For Nb2V3Mo (R-3m), the volume per atom depends on the biaxial strain in the (0001) plane. This search finds the biaxial strain in the (0001) plane that gives a volume per atom of 15.063 Å³, within 0.020 Å³. The calculations are done with HSE06 in the unnamed code. Runs are possible only at the following settings: -3, -2, -1 and 0 %.

The search starts at 0 %. The result is 15.351 Å³. The current value is too high. It is known that stretching a crystal usually gives it more volume. The search therefore moves to -2 %, which gives 15.060 Å³. The result matches the target of 15.063 Å³ within the tolerance. No further runs are needed. From the runs, the setting for exactly 15.063 Å³ is estimated at about -1.98 % by interpolation.